## Setting the in-plane stress of Ga2In5As6P (R3m) by biaxial strain in the (0001) plane

For Ga2In5As6P (R3m), I searched for the biaxial strain in the (0001) plane that gives an in-plane stress of 1.20 GPa, within 0.10 GPa. The runs used SevenNet-0 in SevenNet 0.13.0. The runs are limited to -1.5, -0.75, +0.75 and +1.5 %.

I started at −1.5 %. That gives −1.43 GPa. The current value is too low. The relevant fact here is that more stretching needs more tensile stress. Following it, the next setting is −0.75 %. That run gives −0.71 GPa.

A straight line through the last two runs reaches the target at about +1.24 %. The nearest available setting is +1.5 %, which gives 1.25 GPa. That is close enough to the target of 1.20 GPa, and I stopped there.